This section searches for the strain along [110] under uniaxial stress that gives TiNbPb2O6 (P4/mmm) a density of 8.63 g/cm³, within 0.01 g/cm³, using PBEsol in VASP. Only the settings -4.5, -3, -1.5 and 0 % can be used for runs.

At −4.5 %, the first calculation gives 8.68 g/cm³. The next run uses −1.5 %. It was chosen because the value so far is too high and because stretching a crystal usually lowers its density. The result is 8.59 g/cm³. The linear estimate from the last two runs is about −2.8 %, so the next run is at −3 %, the nearest available setting. It gives 8.63 g/cm³. The result is within the tolerance, which ends the search.